Goal: find the pressure at which the lattice parameter c of KAg2PS4 (I-42m) equals 7.379 Å to within 0.040 Å. Method: PBEsol calculations in VASP. Runs can be done at 0, 2, 4 and 6 GPa, and at no other setting.

The first run, at 0 GPa, gives 8.278 Å. At this point the result is too high. It is known that pressure usually shortens the lattice parameters. Applying this, the next setting is 2 GPa, and the run gives 7.915 Å. Continuing in the same direction, we run at 4 GPa. The result is 7.626 Å. The linear estimate from the last two runs is about 5.7 GPa. At 6 GPa, the nearest available setting, the result is 7.389 Å. This lies within the tolerance around the target, and the search is complete after four runs.